This search looks for the biaxial strain in the (10-10) plane at which the mean nearest-neighbour distance of SiGe (P-6m2) comes to 2.3293 Å, within 0.0030 Å, using PBEsol in Quantum ESPRESSO. The search is limited to the settings -3.6, -2.4, -1.2 and 0 %.

We start at -1.2 % and obtain 2.3596 Å. The current result is too high, and stretching a crystal usually moves its atoms apart. The next run therefore uses -3.6 % and yields 2.3276 Å. This lies within the tolerance of the target, so the search ends here.